Locating a desired maximum zone-centre phonon frequency without LO shift among crystals of space group P-43m that contain phosphorus

Which of 11 crystals of space group P-43m that contain phosphorus comes to a maximum zone-centre phonon frequency without LO shift of 254.35 cm⁻¹, within 7.00 cm⁻¹? Calculations with MACE-MPA-0 in MACE 0.3.16, made one candidate at a time, answer this.

Below, each candidate is listed with its mean atomic mass, which is already known.

| candidate | mean atomic mass (u) |
|---|---|
| Mg4Cu4AsP3 | 43.27 |
| Cd4Cu4AsP3 | 72.64 |
| Zn3Sb2P4 | 62.62 |
| Ga4Sb3P | 84.39 |
| Y2Mg3P4 | 41.62 |
| Al4As3P | 45.46 |
| In4Sb3P | 106.94 |
| B4PN3 | 14.53 |
| Sn3P4 | 68.58 |
| MgIn4P4O | 62.35 |
| Si3P4 | 29.74 |

Earlier results for crystals of space group P-43m that contain phosphorus show that those with a higher mean atomic mass mostly have a lower maximum zone-centre phonon frequency without LO shift, and I used this to guide the choice.

I began with Al4As3P, which gave 368.69 cm⁻¹.

The value was too high. Zn3Sb2P4 has a higher mean atomic mass (62.62 u) and gave 249.83 cm⁻¹.

This crystal is the one that was sought, and the search ended after two runs.